Finding the pressure that gives RuO4 (C2/c) a chosen minimum direct gap

The question is which pressure brings the minimum direct gap of RuO4 (C2/c) to 2.453 eV within 0.010 eV. It is answered by runs with EV93 in VASP. Before these calculations, all crystal structures had been relaxed with r2SCAN+D3(BJ). Results can be obtained at 0, 1.5, 3 and 6 GPa only.

The first run is at 6 GPa and gives 2.303 eV.

At the extreme setting of the first run, the value is too low. This leaves settings on one side only. The search moves to 1.5 GPa. It gives 2.452 eV. This is within the tolerance of the target. The search ends with two runs in total.